# Adjusting biaxial strain in the (001) plane to reach a target volume per atom in W2Se3S (Cm)

This search looks for the biaxial strain in the (001) plane that brings the volume per atom of W2Se3S (Cm) to 20.522 Å³ within 0.030 Å³. All runs use rev-vdW-DF2 in Quantum ESPRESSO 7.5. The available settings are 0, +0.8, +1.6 and +2.4 %, and runs at settings in between are not possible.

Starting at +0.8 %, the calculation gives 20.288 Å³.

At present the value is too low. Physics tells us that stretching a crystal usually gives it more volume, so +1.6 % comes next. Its result is 20.506 Å³.

This lies within the tolerance, so the search ends here.